The problem is to find which of 8 crystals of space group P-4m2 has a longitudinal speed of sound of 3.635 km/s, within 0.080 km/s. The longitudinal speed of sound is calculated with SevenNet-l3i5 in SevenNet, for one candidate at a time. For each candidate, the mean nearest-neighbour distance has already been calculated. The table gives these values.

```
candidate	mean nearest-neighbour distance (Å)
LiIn3P2Te2	2.662
CaZn5O6	2.032
MnCoPd3Pt3	2.751
MnCoNi3Pt3	2.582
GaInN2	2.041
Zn2SeS	2.402
Zn5CuO6	1.997
Gd2O3	2.317
```

Among crystals of space group P-4m2, a larger mean nearest-neighbour distance has mostly gone together with a lower longitudinal speed of sound in earlier results. We use this tendency to choose among the candidates.

For CaZn5O6, the first candidate, the longitudinal speed of sound is found to be 5.539 km/s. This is too high, so a crystal with a larger mean nearest-neighbour distance is taken next: LiIn3P2Te2, with a mean nearest-neighbour distance of 2.662 Å. It gives 3.486 km/s. Assuming a straight-line relation between the last two results, we arrive at a mean nearest-neighbour distance of about 2.616 Å. Taking MnCoNi3Pt3, at 2.582 Å the nearest remaining, we find 4.828 km/s. With these results in hand, the search ends without a match. Taken together with the rule that guided the search, the evidence places the wanted crystal's mean nearest-neighbour distance between 2.582 Å and 2.662 Å, yet none of the untried candidates falls in that interval. The closest value found was that of LiIn3P2Te2, at 3.486 km/s.